Worked example: the share of O replaced by N at which TiW2MoO8 (Cm) reaches a given lattice parameter a

Here the share of O replaced by N is varied until the lattice parameter a of TiW2MoO8 (Cm) lies within 0.0060 Å of 9.6718 Å. Every run uses r2SCAN and the unnamed program. The settings at which a run can be made are 0, 4.17, 6.25 and 12.5 %, and none besides.

A first calculation at 4.17 % yields 9.6828 Å. The value is above the target. One run alone does not show the direction to move in, so we try 6.25 % next and obtain 9.8311 Å. This was a step in the wrong direction. A run at 0 %, on the other side, returns 9.6520 Å. The neighbouring settings 0 % and 4.17 % give results on either side of the target of 9.6718 Å, and neither is within the tolerance. Of the two, 4.17 % comes closer, with 9.6828 Å. If the result varied linearly between them, the target would be reached at about 2.7 %.